# Search for a target effective electron mass among crystals that contain oxygen

Among 12 crystals that contain oxygen, a crystal with an effective electron mass within 0.040 mₑ of 0.414 mₑ is sought. Each candidate is calculated in turn with PBEsol, using Quantum ESPRESSO. The geometries were taken from an earlier relaxation with PBE. The following table gives each candidate with its minimum direct gap, taken from earlier calculations.

```json
[
  {"candidate": "KBrO3 (R3m)", "minimum direct gap (eV)": 3.8},
  {"candidate": "ZrGeO4 (Cmmm)", "minimum direct gap (eV)": 1.2},
  {"candidate": "HgSO4 (F-43m)", "minimum direct gap (eV)": 1.6},
  {"candidate": "BaHfAl2O6 (Imm2)", "minimum direct gap (eV)": 3.9},
  {"candidate": "ZrPbSeO2 (P4/mmm)", "minimum direct gap (eV)": 1.1},
  {"candidate": "Li2TaPO6 (R3)", "minimum direct gap (eV)": 3.5},
  {"candidate": "ZrTiPb2O6 (P4mm)", "minimum direct gap (eV)": 2.4},
  {"candidate": "NaO (Immm)", "minimum direct gap (eV)": 2.0},
  {"candidate": "La2ZnO4 (Cmce)", "minimum direct gap (eV)": 2.2},
  {"candidate": "Zr2SiGeO8 (I-4)", "minimum direct gap (eV)": 4.1},
  {"candidate": "Sr2TiSnO6 (I4/m)", "minimum direct gap (eV)": 2.9},
  {"candidate": "BaSrSnPbO6 (P3m1)", "minimum direct gap (eV)": 1.6}
]
```

Since earlier results for crystals that contain oxygen mostly pair a larger minimum direct gap with a larger effective electron mass, the candidates are chosen accordingly. A first calculation for ZrPbSeO2 gives 0.135 mₑ. The value is too low, so we turn to NaO, whose minimum direct gap is larger at 2.0 eV. Its result is 0.761 mₑ. This is too high, so a crystal with a smaller minimum direct gap is next: ZrGeO4, with a minimum direct gap of 1.2 eV. It gives 0.350 mₑ. The result falls short of the target. The next candidate therefore has a larger minimum direct gap: HgSO4 (1.6 eV), which gives 0.438 mₑ. The crystal matches the target value 0.414 mₑ within the tolerance, which ends the search.